**Which of the crystals of space group Im-3 has the wanted formation energy?**

This search covers 8 crystals of space group Im-3. The target is a formation energy of -1.418 eV/atom, within 0.050 eV/atom. We run PBE in VASP 6.6.1 for one candidate at a time. The table below shows the volume per atom for each candidate. These values come from earlier calculations.

```json
[
  {"candidate": "CaFe4Sb12", "volume per atom (Å³)": 22.9},
  {"candidate": "CaMn4Cu3O12", "volume per atom (Å³)": 9.5},
  {"candidate": "NaFe4Sb12", "volume per atom (Å³)": 22.9},
  {"candidate": "HoFe4As12", "volume per atom (Å³)": 17.0},
  {"candidate": "LaCo4Sb12", "volume per atom (Å³)": 23.0},
  {"candidate": "La12CdNi6", "volume per atom (Å³)": 28.1},
  {"candidate": "TmNi4Ge12", "volume per atom (Å³)": 17.3},
  {"candidate": "KCr4Sb12", "volume per atom (Å³)": 25.8}
]
```

Earlier results for crystals of space group Im-3 show a pattern. Those with a larger volume per atom mostly have a higher formation energy. This guides our choice. Candidate 1 is TmNi4Ge12. We get a formation energy of -0.171 eV/atom. The result is too high. Next comes a crystal with a smaller volume per atom. We take CaMn4Cu3O12 (9.5 Å³) and get -1.523 eV/atom. Too low. We move to a larger volume per atom and choose HoFe4As12, whose volume per atom is 17.0 Å³. The result is -0.350 eV/atom. After three runs, no crystal was found. The results point to a volume per atom from 9.5 Å³ to 17.0 Å³. None of the remaining candidates falls in this window. CaMn4Cu3O12 came closest, at -1.523 eV/atom.